The target was an effective electron mass of 0.150 mₑ, within 0.020 mₑ, among 9 crystals that contain nitrogen. Each candidate was calculated separately with LAK in VASP. Earlier calculations had already given the band gap of every candidate. These values were as follows.

```
candidate,structure,band gap (eV)
YScInN3,P3m1,1.7
Sc2GaN3,P-3m1,1.4
YScAlN3,P3m1,1.0
AlB2PN2,P3m1,0.8
GaInN2,P-4m2,0.8
AlIn2N3,P3m1,0.9
GaIn3N4,P3m1,0.5
Sc4InN5,I4/m,1.5
YScGaN3,P3m1,1.4
```

The choice of candidates followed earlier results for crystals that contain nitrogen, in which a larger band gap mostly came with a larger effective electron mass.

1. The first candidate, GaIn3N4, gave an effective electron mass of 0.061 mₑ.
2. This was too low, so a crystal with a larger band gap came next: GaInN2, with 0.8 eV. It gave 0.094 mₑ.
3. The value lay below the target. AlIn2N3, with a larger band gap of 0.9 eV, was calculated next and gave 0.137 mₑ.

This crystal was the one sought, and no further candidates were examined.